This search targets a volume per atom of 17.35 Å³, within 0.40 Å³, among 10 crystals that contain strontium. Each candidate is calculated separately with SG4 in VASP.

Known values of mean atomic mass for the candidates are as follows.

```
candidate                  mean atomic mass (u)
SrBi2O6 (P-31m)                            66.8
SrZn2N2 (P-3m1)                            49.3
SrNi2Ge2 (I4/mmm)                          70.1
BaSrTe2 (R-3m)                            120.0
SrAs2O6 (P-31m)                            37.1
SrSiO3 (cubic perovskite)                  32.7
SrCu2Ge2 (I4/mmm)                          72.0
SrAg2Ge2 (I4/mmm)                          89.7
SrPd2Ge2 (I4/mmm)                          89.1
SrZn2As2 (P-3m1)                           73.6
```

Earlier results for crystals that contain strontium show that a higher mean atomic mass mostly goes with a larger volume per atom, which guides the choice of candidates.

For SrAs2O6, the first candidate, the volume per atom comes out as 12.59 Å³. The result falls short of the target. We turn to SrZn2N2, whose mean atomic mass is higher at 49.3 u, and obtain 13.24 Å³. This is too low, so a crystal with a higher mean atomic mass follows: SrBi2O6, with 66.8 u. It gives 16.10 Å³. A straight line through the last two results puts the target at a mean atomic mass of about 74.4 u. Of the remaining candidates, SrZn2As2 comes nearest (73.6 u) and gives 21.82 Å³. From a straight line through the latest two points, the target corresponds to a mean atomic mass of about 68.3 u. We calculate SrNi2Ge2 (70.1 u), the closest match, and obtain 17.30 Å³. After five runs, this crystal is identified as the one sought.